# Selection by formation energy among crystals that contain selenium

Target for this search: a formation energy of -0.384 eV/atom, within 0.030 eV/atom, among 15 crystals that contain selenium. The candidates are calculated one by one with r2SCAN+SOC in the unnamed code.

The mean atomic mass of each candidate, known beforehand, is given in the table below.

\begin{tabular}{lrr}
\hline
candidate & structure & mean atomic mass (u) \\
\hline
LiIn2BiSe2 & I-4m2 & 100.6 \\
Sn2SeS3 & R-3m & 68.8 \\
CdHgSnSe3 & P3m1 & 111.4 \\
Zn4SeS3 & P3m1 & 54.6 \\
Sn6Te5Se & C2/m & 119.1 \\
In2AgBiSe2 & I-4m2 & 117.4 \\
InCuSe2 & I-42d & 84.1 \\
Hg4SeS3 & P3m1 & 122.2 \\
HgCdSe2 & Cm & 117.7 \\
Cd4SeS3 & P3m1 & 78.1 \\
CaZrSeC & P3m1 & 55.6 \\
Cd3SeS2 & Imm2 & 80.1 \\
Zn6Te3SeS2 & P31m & 76.5 \\
HfZnCu2Se4 & I-42m & 85.9 \\
ScAgSe2 & I-42d & 77.7 \\
\hline
\end{tabular}

In earlier work on crystals that contain selenium, crystals with a higher mean atomic mass have mostly shown a higher formation energy. The next candidate is chosen with this in mind.

1. First, Zn6Te3SeS2 was calculated, giving -0.682 eV/atom.
2. The result falls short of the target. The next candidate is therefore LiIn2BiSe2, whose mean atomic mass is higher at 100.6 u. Its result was -0.657 eV/atom.
3. The value lies below the target. The next calculation was for Hg4SeS3, which has a higher mean atomic mass (122.2 u), and the result was -0.254 eV/atom.
4. A linear estimate from the last two results placed the target at a mean atomic mass of about 115.2 u. The nearest candidate left was In2AgBiSe2 (117.4 u), which gave -0.321 eV/atom.
5. The straight line through the two latest results met the target at a mean atomic mass of about 112.9 u, and CdHgSnSe3, at 111.4 u, was the nearest candidate left. It gave -0.373 eV/atom.

This identifies the crystal in question, and no further candidates were examined.